## Tuning the lattice parameter b of TiPtS4 (P2/m) by pressure

The question is at which pressure the lattice parameter b of TiPtS4 (P2/m) reaches 3.471 Å, within 0.002 Å. It is answered by calculations with PBE+D3(BJ) in GPAW. At settings other than 0, 1.5, 3 and 4.5 GPa, no runs could be done.

A first run is made at 0 GPa. It gives 3.483 Å. The current result is too high, and pressure usually shortens the lattice parameters. This fixes the side on which the next setting is chosen. At 3 GPa the calculation gives 3.458 Å.

A straight line through the last two runs reaches the target at about 1.4 GPa. The nearest available setting is 1.5 GPa, which gives 3.470 Å. With this value the tolerance is met, and the search is complete.